**Matching a set Debye temperature within crystals of space group R-3m that contain nitrogen**

Among 12 crystals of space group R-3m that contain nitrogen, the search looks for a Debye temperature of 933.31 K, within 20.00 K. Each candidate receives its own calculation with PET-MAD-S 1.6 in UPET 0.3.1.

The candidates and their known mean atomic masses are as follows.

| candidate | mean atomic mass (u) |
|---|---|
| Ge5SnN8 | 42.4 |
| ScTiN2 | 30.2 |
| Zr5SiN8 | 42.6 |
| Zr3Hf2N5 | 70.1 |
| Sc3AlN4 | 27.2 |
| Hf5SiN8 | 73.8 |
| YGaN2 | 46.7 |
| Ti5SiN8 | 27.1 |
| Hf3Ti4N7 | 58.9 |
| Hf5C2N3 | 95.8 |
| Y2Sc5N7 | 35.8 |
| Al4GaN5 | 24.8 |

The search relies on a trend from earlier results for crystals of space group R-3m that contain nitrogen: where the mean atomic mass is higher, the Debye temperature is mostly lower. The first candidate is Ge5SnN8. Its Debye temperature is 721.05 K. The result falls short of the target. The search moves to a lower mean atomic mass and takes Al4GaN5 (24.8 u), which gives 1005.19 K. A linear estimate from the last two results places the target near a mean atomic mass of 29.3 u. The closest candidate left is ScTiN2, at 30.2 u, which yields 894.24 K. The last two results, joined by a straight line, point to a mean atomic mass of about 28.3 u. Sc3AlN4 (27.2 u) lies nearest and gives 923.22 K. This crystal is the one the search looks for, so the search stops here.